The question is which of 15 crystals that contain beryllium reaches a longitudinal speed of sound of 6.010 km/s, within 0.200 km/s. We answer it by calculating one candidate after the other with PBE in the unnamed code. We start from values of mean nearest-neighbour distance that were already calculated for every candidate:

| candidate | structure | mean nearest-neighbour distance (Å) |
|---|---|---|
| Be3HgO4 | I-42m | 1.766 |
| CaBe3O4 | I-42m | 1.750 |
| Be2Al3GaO8 | Pm | 1.722 |
| Ca2Be4As3P | Cm | 2.410 |
| ZnBe3Se4 | P-43m | 2.286 |
| BeSnP2 | I-42d | 2.283 |
| Ti8Mn4Be3Os | Pm-3m | 2.583 |
| ZrHfBe10 | P6/mmm | 2.238 |
| Zn3Be2Te3Se2 | R3m | 2.430 |
| Be3CdO4 | I-42m | 1.751 |
| Be3CoO4 | I-42m | 1.707 |
| ZrBe5 | P6/mmm | 2.250 |
| ZnBe3Te2S2 | R3m | 2.286 |
| Be2AlGa3O8 | Pm | 1.738 |
| Be3Cd3Se5S | P3m1 | 2.345 |

Earlier results for crystals that contain beryllium show that those with a larger mean nearest-neighbour distance mostly have a lower longitudinal speed of sound. We use this to guide the choice.

1. First we calculate ZnBe3Se4 and find 5.347 km/s.
2. We fall short of the target, so the next candidate is ZrHfBe10, with a smaller mean nearest-neighbour distance of 2.238 Å. Its result is 7.682 km/s.
3. The result is above the target. We therefore try BeSnP2, with a larger mean nearest-neighbour distance of 2.283 Å, and obtain 5.989 km/s.

That is close enough to the target of 6.010 km/s, so this crystal is our answer.